# Matching the density of Hf2TiCrN4 (Pmm2) to a target value through the biaxial strain in the (100) plane

Calculations with SevenNet-l3i5 in SevenNet are used to find the biaxial strain in the (100) plane at which Hf2TiCrN4 (Pmm2) has a density of 9.921 g/cm³, to within 0.020 g/cm³. Calculations are available for -1.6, -0.8, 0, +0.8 and +1.6 % only.

The search is started at 0 %, which gives 9.990 g/cm³. It is known that stretching a crystal usually lowers its density. As the current value is too high, +0.8 % is run next and gives 9.911 g/cm³. With this, the tolerance is satisfied. In total, two runs were made.